The question here is at which pressure the mean nearest-neighbour distance of AlIn4BN6 (P3m1) reaches 1.9022 Å, within 0.0020 Å. Calculations with PBEsol in VASP are used to answer it. Calculations can be run only at the following settings: 0, 4, 8, 12 and 16 GPa.

At 0 GPa, the first calculation gives 1.9485 Å. So far the result is too high. It is known that pressure usually brings the atoms closer together, and this points to 4 GPa as the next setting. That run gives 1.9350 Å. The straight line through the last two points crosses the target at about 13.7 GPa. Running at 12 GPa, the closest available setting, gives 1.9119 Å. A linear estimate from the last two runs puts the target at about 15.4 GPa. We run the nearest available setting, 16 GPa, and get 1.9018 Å. With 1.9018 Å at 16 GPa, the target of 1.9022 Å is met after four runs.